### Target minimum direct gap: a search through crystals of space group Imm2 that contain sulfur

This search covers 8 crystals of space group Imm2 that contain sulfur. It looks for a minimum direct gap of 0.72 eV, within 0.04 eV. Each run is a PBEsol calculation in GPAW for a single candidate. The crystal structures had been relaxed with r2SCAN before these calculations.

Known mean atomic masses of the candidates:

```
candidate,mean atomic mass (u)
MgCd2SeS2,65.4
Cd3Se2S,87.9
Cd3TeSeS,96.0
ZnCd2SeS2,72.2
Cd3SeS2,80.1
GaInTeS2,75.3
Cd2HgSeS2,94.8
Zn2BeTeS2,55.2
```

Earlier results for crystals of space group Imm2 that contain sulfur show a trend. Those with a higher mean atomic mass mostly have a smaller minimum direct gap. This guides the choice of candidates.

Run 1: Cd3TeSeS. Result: 0.42 eV. The value lies below the target. So the next candidate should have a lower mean atomic mass. Cd3Se2S is chosen, at 87.9 u. Its result is 0.57 eV. A straight line through the last two results puts the target at a mean atomic mass of about 79.8 u. Among those left, Cd3SeS2 comes nearest, at 80.1 u. It gives 0.74 eV. Its value meets the target of 0.72 eV within the tolerance. The search stops with this crystal.